**Selecting from crystals that contain phosphorus by minimum direct gap**

The task is to find, among 14 crystals that contain phosphorus, a crystal with a minimum direct gap of 6.189 eV within 0.200 eV. We use HSE03 in the unnamed plane-wave code and treat the candidates one by one. All structures enter these calculations after a prior relaxation with PBE.

We know the mean atomic mass of all candidates in advance, as the table below shows.

| candidate | mean atomic mass (u) |
|---|---|
| GaPO4 (P3_121) | 27.4 |
| AlInP2 (R3m) | 50.9 |
| ZrCoP (half-Heusler) | 60.4 |
| Al2Ga2AsP3 (Amm2) | 45.2 |
| AlIn2AsP2 (P3m1) | 65.6 |
| AlSb2AsP2 (P3m1) | 67.9 |
| SrCd2P2 (P-3m1) | 74.9 |
| In2AsP (R3m) | 83.9 |
| Sc2P3H3O9 (P6_3/m) | 19.4 |
| ScAlP2 (P3m1) | 33.5 |
| AlPO4 (P3_121) | 20.3 |
| AlBP2 (P3m1) | 24.9 |
| YAlP2 (P3m1) | 44.5 |
| InBPN (P3m1) | 42.7 |

The choice of the next candidate follows a trend seen in earlier results for crystals that contain phosphorus: a higher mean atomic mass mostly comes with a smaller minimum direct gap. The search starts with InBPN. Its minimum direct gap is 0.421 eV. Too low a value calls for a lower mean atomic mass. With 19.4 u, Sc2P3H3O9 fits, and its calculation yields 6.425 eV. The last two results, joined by a straight line, point to a mean atomic mass of about 20.3 u. Of the candidates left, AlPO4 (20.3 u) comes closest, and its calculation returns 7.265 eV. Here AlPO4 departs from the expected trend and moves away from the target, so more than the mean atomic mass matters. The search continues. Since the result exceeds the target, the next candidate has a higher mean atomic mass. We take GaPO4 (27.4 u) and find 6.183 eV. The crystal therefore satisfies the condition, and the search stops here.